Take Nb2MoCN2 (P-6m2). Which thickness of a film with (11-20) faces gives it a mean nearest-neighbour distance of 2.124 Å, to within 0.003 Å? We'll find out by running MACE-MPA-0 in MACE. We can't pick any setting we like. We can run at 4.4, 5.9, 7.4 and 8.9 Å, and only there.

At 7.4 Å, the result is 2.116 Å. That's our starting point. We're below the target. Which way to move? One run can't say. So we try 4.4 Å, and get 2.068 Å. Oops, further off than before. We go the other way, to 8.9 Å. It gives 2.123 Å. That is close enough to 2.124 Å. The search is done after three runs.